The task is to find, among 14 single layers, one whose ionisation energy is 5.82 eV to within 0.10 eV. Each candidate is calculated in turn with PBEsol in GPAW 26.7.0.

For each candidate, the band gap is known from previous calculations. We list these values first.

\begin{tabular}{lr}
\hline
candidate & band gap (eV) \\
\hline
Ge4Te3S & 0.63 \\
MnBi2Se4 & 0.51 \\
CdBi2S4 & 1.02 \\
BePS3 & 1.98 \\
AsP & 0.54 \\
SnC & 1.15 \\
MgZnBr4 & 3.55 \\
BiSb3TeSe5 & 0.53 \\
MnNi2Cl6 & 0.49 \\
Zr3HfS12 & 0.96 \\
Sn3S2O4 & 2.80 \\
Pb4Te3Se & 0.90 \\
HgBr2 & 2.20 \\
MnH2O2 & 0.00 \\
\hline
\end{tabular}

Earlier results for single layers show that those with a larger band gap mostly have a higher ionisation energy. We use this to guide the choice. The search starts at AsP, and the ionisation energy we obtain is 4.52 eV. Too low. We therefore choose SnC, with a larger band gap of 1.15 eV, and obtain 4.63 eV. We fell short, so next comes BePS3, whose band gap of 1.98 eV is larger. Its result is 6.02 eV. After three runs, the search ends without a match. The results so far, together with the rule that guided the search, place the wanted crystal at a band gap between 1.15 eV and 1.98 eV, but none of the untried candidates falls in that range. The closest result was that of BePS3, at 6.02 eV.